Task: among 13 films with (11-20) faces, find one with a surface energy of 0.993 J/m² ± 0.080 J/m². Candidates are calculated one by one with PET-MAD-S 1.6 in UPET 0.3.1.

For reference, the mean nearest-neighbour distance of each candidate, known from previous calculations, is tabulated here.

\begin{tabular}{lrrr}
\hline
candidate & crystal structure & film & mean nearest-neighbour distance (Å) \\
\hline
AlN(11-20) & wurtzite & 9.3 Å & 1.84 \\
IrRu(11-20) & WC type & 9.5 Å & 2.59 \\
TaNbC2(11-20) & P-6m2 & 3.7 Å & 2.06 \\
PtSb2(11-20) & P-3m1 & 3.9 Å & 2.61 \\
Cd2TeSe(11-20) & P3m1 & 11.3 Å & 2.67 \\
Ca2N(11-20) & R-3m & 3.6 Å & 2.19 \\
GaBP2(11-20) & P3m1 & 8.8 Å & 2.04 \\
LiNbO3(11-20) & R3c & 5.1 Å & 1.85 \\
CuAuSn2(11-20) & P-3m1 & 8.6 Å & 2.65 \\
AlGaAu(11-20) & R-3m & 4.3 Å & 2.60 \\
SrHfBiSb(11-20) & R3m & 4.3 Å & 2.94 \\
NbSiC2(11-20) & R3m & 6.4 Å & 1.89 \\
NbMoN2(11-20) & P-6m2 & 4.4 Å & 2.02 \\
\hline
\end{tabular}

Earlier results for films with (11-20) faces show that those with a larger mean nearest-neighbour distance mostly have a lower surface energy. This trend, which holds for films with (11-20) faces, was used to guide the choice. The first candidate is NbSiC2(11-20). Its surface energy comes out as 2.069 J/m². Since the result is too high, TaNbC2(11-20) follows, its mean nearest-neighbour distance being larger at 2.06 Å. It gives 2.572 J/m². TaNbC2(11-20) does not follow the rule of thumb: its result moved away from the target. Factors besides the mean nearest-neighbour distance matter. Search continued. Since the result is too high, Cd2TeSe(11-20) follows, its mean nearest-neighbour distance being larger at 2.67 Å. It gives 0.251 J/m². The target corresponds, by a straight line through the two latest results, to a mean nearest-neighbour distance of about 2.47 Å. IrRu(11-20) is closest at 2.59 Å. It gives 3.359 J/m². By the linear estimate, the mean nearest-neighbour distance should be about 2.65 Å. Nearest among the remaining crystals: CuAuSn2(11-20), 2.65 Å, giving 0.854 J/m². Too low. Next is AlGaAu(11-20), whose mean nearest-neighbour distance is smaller (2.60 Å). Result: 1.064 J/m². This crystal is the one sought, and the search ends here.